**Finding the pressure that gives Li2AgSn (F-43m) a chosen lattice parameter a**

The aim here is a lattice parameter a of 6.3431 Å for Li2AgSn (F-43m), to within 0.0200 Å, by adjusting the pressure. Each trial is a calculation with PET-MAD-S 1.6 in UPET 0.3.1. It helps to keep in mind that the calculations cover just 0, 5, 10 and 20 GPa, and nothing beyond these settings.

The first run, at 0 GPa, gives 6.5389 Å. It is known that pressure usually shortens the lattice parameters. Because the result obtained so far is too high, the next run uses 10 GPa, and it yields 6.2269 Å.

A straight line through the last two runs reaches the target at about 6.3 GPa. The nearest available setting is 5 GPa, which gives 6.3565 Å. The value now falls within the accepted range around the target, so the search is complete after three runs.

For reference, all the runs mentioned so far are collected here in the order they were made.

| pressure (GPa) | a (Å) |
|---|---|
| 0 | 6.5389 |
| 10 | 6.2269 |
| 5 | 6.3565 |